Using PBEsol as run in VASP 6.6.1, calculations are performed for AlN (rock salt) at several values of the thickness of a film with (001) faces until its ionisation energy lies within 0.006 eV of 4.854 eV. Runs can be carried out only at 6.1, 8.1, 10.1 and 12.2 Å, so the answer has to be found among these settings.

The search begins at 8.1 Å, where the result is 4.888 eV. With the value above the target and only one run available, it is not clear in which direction to proceed, so the setting is tried at 10.1 Å as well. This gives 4.851 eV. This result lies close enough to the target, so no further runs are needed.